Finding the pressure that gives TiCo2Mo2Si3 (Cmcm) the wanted volume per atom

I want to know at what pressure the volume per atom of TiCo2Mo2Si3 (Cmcm) comes to 12.538 Å³, within 0.020 Å³, and I determine this from PBEsol calculations run in the unnamed plane-wave code. Only the following settings can be run: 0, 2, 4 and 6 GPa.

The first run, at 4 GPa, gives 12.647 Å³.

The value so far is too high. Since pressure lowers the volume per atom, I moved to 6 GPa, which gave 12.546 Å³. That meets the target within tolerance. I ended the search after two runs.